This brief looks for the strain along [010] under uniaxial stress at which Sc2GeTe2Se2 (Imm2) has a mean nearest-neighbour distance of 2.6887 Å, to within 0.0006 Å. The calculations use PET-OMAD-S and are run with UPET 0.3.1. For reference, the available settings are -1, -0.5, 0, +0.5 and +1 %, and no others.

We begin at 0 %, which gives 2.6942 Å.

It is known that stretching a crystal usually moves its atoms apart. With the current value too high, the next setting to try is −1 %, which yields 2.6888 Å. The result meets the target within the tolerance, which ends the search after two runs.